Here we search for a maximum zone-centre phonon frequency without LO shift of 254.4 cm⁻¹, within 7.0 cm⁻¹, among 11 crystals of the CdI2 type. Candidates are calculated one at a time with vdW-DF-C09 in SIESTA.

The following table gives the known mean atomic mass for each candidate.

| candidate | mean atomic mass (u) |
|---|---|
| VS2 | 38.4 |
| Cu2Rh | 76.7 |
| VTe2 | 102.0 |
| SiTe2 | 94.4 |
| Cu2Ir | 106.4 |
| PtSe2 | 117.7 |
| GeSe2 | 76.9 |
| TaS2 | 81.7 |
| TiSe2 | 68.6 |
| SnSe2 | 92.2 |
| NbS2 | 52.3 |

For crystals of the CdI2 type, a higher mean atomic mass mostly goes with a lower maximum zone-centre phonon frequency without LO shift, according to earlier results. This helps us decide which candidate to try. For TaS2, our first candidate, the calculation gives 375.5 cm⁻¹. We need a lower result, which points to a higher mean atomic mass. PtSe2, with 117.7 u, gives 219.4 cm⁻¹. The last two results, joined by a straight line, point to a mean atomic mass of about 109.6 u. Among those left, Cu2Ir is closest at 106.4 u. It gives 256.1 cm⁻¹. This lies within the tolerance of the target, so we have found our crystal.